Selection by minimum direct gap among crystals of space group P2

The aim is to find which of 16 crystals of space group P2 has a minimum direct gap of 0.801 eV, within 0.100 eV. The minimum direct gap is calculated for one candidate at a time with PBE in VASP. Earlier calculations give the following values of formation energy for the candidates.

```
candidate    formation energy (eV/atom)
Ba2ZnHgO4                         −1.72
MgHgW2O8                          −1.96
Y2TaNbO8                          −3.25
SiSnCO6                           −1.60
CaHfTa2O8                         −3.14
HfTi3O8                           −3.16
SiGePbO6                          −1.59
ScCuW2O8                          −2.20
ZrSiGeS6                          −0.54
Si2GeSn3O12                       −1.84
SiGePbS6                          −0.12
HfSiGeSe6                         −0.36
LuTa2AlO8                         −3.07
SiGeSnPbO8                        −1.55
LaLuTa2O8                         −3.26
SiGe2PbO8                         −1.57
```

Previous results for crystals of space group P2 show formation energy and minimum direct gap varying in opposite directions in most cases, those with a higher formation energy having a smaller minimum direct gap. This was used to direct the search.

Starting with Si2GeSn3O12, the calculated value is 1.928 eV. The result lies above the target, so ZrSiGeS6, whose formation energy is higher at −0.54 eV/atom, is calculated next. It yields 1.411 eV. The value exceeds the target. The next candidate therefore has a higher formation energy: SiGePbS6, at −0.12 eV/atom, which gives 0.244 eV. The straight line through the two latest results indicates a formation energy of about −0.32 eV/atom. Among those left, HfSiGeSe6, at −0.36 eV/atom, is nearest. It yields 0.702 eV. This crystal is therefore the one sought.